**Finding the biaxial strain in the (110) plane that gives TiO2 (I4_1/amd) a specified density**

This problem asks for the biaxial strain in the (110) plane that brings the density of TiO2 (I4_1/amd) to 3.768 g/cm³, within 0.006 g/cm³. Each run is an RPBE calculation in SIESTA. A run may be performed at each of the settings -3, -2, -1 and 0 %, but at no other setting.

Starting at 0 %, the calculation gives 3.692 g/cm³.

The current value is too low. It is known that stretching a crystal usually lowers its density, so the search continues with -2 %, which yields 3.765 g/cm³.

This is within the tolerance, and the search ends here.